Finding the pressure at which PbTe (zinc blende) reaches a chosen shortest interatomic distance

To see at which pressure PbTe (zinc blende) attains a shortest interatomic distance of 2.89 Å, within 0.02 Å, we run a sequence of calculations with PBE in the unnamed code. The calculations are limited to a fixed set of settings, namely -2, -1, 0, 4.2, 9, 18, 30, 45, 50 and 60 GPa, and no values in between are available.

The first run, at 0 GPa, gives 3.18 Å. The value so far is too high. Since pressure usually brings the atoms closer together, the next setting should lie on the side this indicates, and so we take 18 GPa, which gives 2.82 Å. The target lies between the results at 0 GPa and 18 GPa, so we try 9 GPa, which lies between them. It gives 2.94 Å. No available setting meets the tolerance. The target of 2.89 Å lies between the results for the neighbouring settings 9 GPa and 18 GPa, yet both miss it by too much. The nearest is 9 GPa, with 2.94 Å, and linear interpolation places the target at roughly 12.7 GPa.